Determination of the biaxial strain in the (0001) plane at which Si3N4 (P31c) attains a given strain normal to the plane

The strain normal to the plane of Si3N4 (P31c) is to be brought to 2.16 %, with a tolerance of 0.20 %, by varying the biaxial strain in the (0001) plane. All values are obtained from PET-OMAD-S+D3(BJ) calculations in UPET. Calculations can be carried out at the following settings only: -3, -1.5, +1.5 and +3 %.

A first run is made at +3 %, and a value of -1.63 % is obtained. The next setting is fixed by the observation that a crystal that is stretched in a plane usually gets thinner across it. As the present value is too low, the run is made at -1.5 %. It gives 0.96 %. From a linear estimate based on the last two results, the target should be reached near -3.6 %. The run is therefore made at -3 %, the closest setting available, and 2.04 % is obtained. This is within the tolerance, and the search is ended.